### Identifying, among crystals of three elements, a crystal with a given band gap

To find which of 13 crystals of three elements reaches a band gap of 3.5 eV to within 0.2 eV, candidates were calculated in turn using revPBE+D3(BJ) as implemented in CP2K 2026.2. The crystal structures used in these calculations had previously been relaxed with PBE.

The table below gives the known mean atomic mass of every candidate.

| candidate | structure | mean atomic mass (u) |
|---|---|---|
| Zn3CdO4 | Pm | 46.57 |
| Al2GaBr9 | P-3m1 | 70.24 |
| AlPO4 | P3_121 | 20.33 |
| CaMgO2 | Imma | 24.10 |
| NaBiS2 | Fdd2 | 74.02 |
| In5As2P3 | R3m | 81.69 |
| RbZn4As3 | P4/mmm | 71.47 |
| Si4SnC5 | R3m | 29.11 |
| GaInSb2 | P-4m2 | 107.02 |
| CsRbI8 | Pc | 123.36 |
| CaCdF4 | P4/mmm | 38.08 |
| Ga3InO6 | Cm | 42.00 |
| Ga3InP4 | Cm | 55.99 |

The choice was guided by earlier results for crystals of three elements, in which a higher mean atomic mass usually accompanied a smaller band gap.

The first candidate is Ga3InO6, whose band gap comes out as 1.4 eV. As the value is below the target, CaMgO2 is chosen next for its lower mean atomic mass of 24.10 u, and it gives 3.6 eV. Its result meets the target of 3.5 eV within the tolerance, which identifies it as the crystal sought.